A crystal with a chosen effective electron mass among crystals of space group R3m

The task is to find, among 9 crystals of space group R3m, a crystal whose effective electron mass is 0.34 mₑ within 0.02 mₑ. Calculations with PBEsol in VASP treat one candidate after another.

For each candidate, the minimum direct gap is already known from previous calculations:

```json
[
  {"candidate": "Al2GaInN4", "minimum direct gap (eV)": 1.01},
  {"candidate": "MgPbTeSe", "minimum direct gap (eV)": 0.89},
  {"candidate": "SrZrO3", "minimum direct gap (eV)": 3.80},
  {"candidate": "Zn5SeS4", "minimum direct gap (eV)": 1.55},
  {"candidate": "AlGa3P4", "minimum direct gap (eV)": 1.70},
  {"candidate": "MgZn4S5", "minimum direct gap (eV)": 2.18},
  {"candidate": "Al7Sb2As5", "minimum direct gap (eV)": 0.57},
  {"candidate": "ZrTiSn2O6", "minimum direct gap (eV)": 2.20},
  {"candidate": "NaAsNCl", "minimum direct gap (eV)": 1.84}
]
```

Earlier results for crystals of space group R3m show that those with a larger minimum direct gap mostly have a larger effective electron mass. This guides the choice among the candidates.

For NaAsNCl, calculated first, the result is 0.53 mₑ. The result is above the target. We turn to Al2GaInN4, whose minimum direct gap is smaller at 1.01 eV, and obtain 0.18 mₑ. Based on a straight line through the last two values, the target lies at a minimum direct gap of approximately 1.39 eV. The closest candidate not yet calculated is Zn5SeS4, at 1.55 eV, and its result is 0.15 mₑ. For Zn5SeS4 the value went the wrong way, although the rule of thumb suggested otherwise. The minimum direct gap alone does not decide the outcome. Since the value falls short of the target, AlGa3P4 follows, with a larger minimum direct gap of 1.70 eV. It yields 0.33 mₑ. This result lies within the tolerance, which identifies the crystal being searched for.